Solving for the biaxial strain in the (0001) plane at which Si3Ge (P3m1) reaches a target density

Task: find the biaxial strain in the (0001) plane that brings the density of Si3Ge (P3m1) to 3.128 g/cm³. The result may deviate by 0.020 g/cm³. We compute with LDA in VASP. The available settings are -3, -1.5, 0, +1.5 and +3 %. No others can be used.

The first run is at 0 %. It gives 3.208 g/cm³. The value so far is too high. We know that stretching a crystal usually lowers its density. The next setting is therefore +1.5 %. It gives 3.128 g/cm³. That lies within the tolerance. The search took two runs.